# Selection by band gap among crystals that contain lutetium

HSE06@PBE calculations in GPAW 26.7.0 are used to identify, among 11 crystals that contain lutetium, a crystal whose band gap equals 5.00 eV within 0.10 eV. One candidate is calculated at a time. The crystal structures had been relaxed beforehand with r2SCAN. The mean atomic mass of each candidate, known beforehand, is listed below.

```
candidate,mean atomic mass (u)
Lu3Al4InO12 (R3),47.0
LaLuAl2O6 (I-42m),46.4
Lu3GeN3O2 (Fmm2),74.6
CsLuC2O6 (C2/c),42.8
La2LuAl3O9 (Cmmm),45.2
LaLuAl2O6 (R32),46.4
LuYAl2O6 (R3),41.4
Lu2SO2 (Ima2),82.8
LaLuAl2O6 (P-3m1),46.4
LuYAl2O6 (I-42m),41.4
LuAsO3 (R-3c),59.6
```

For crystals that contain lutetium, it is known from earlier results that the band gap is mostly smaller where the mean atomic mass is higher. This relation is applied when candidates are chosen. The first candidate, LaLuAl2O6 (R32), yields a band gap of 7.06 eV. The result lies above the target, and the next candidate is therefore LuAsO3, whose mean atomic mass is higher at 59.6 u. A value of 1.09 eV is obtained. A linear estimate from the last two results puts the target near a mean atomic mass of 51.0 u. The nearest remaining candidate, Lu3Al4InO12, with 47.0 u, yields 5.02 eV. This crystal is therefore the one sought, and the search was ended after three runs.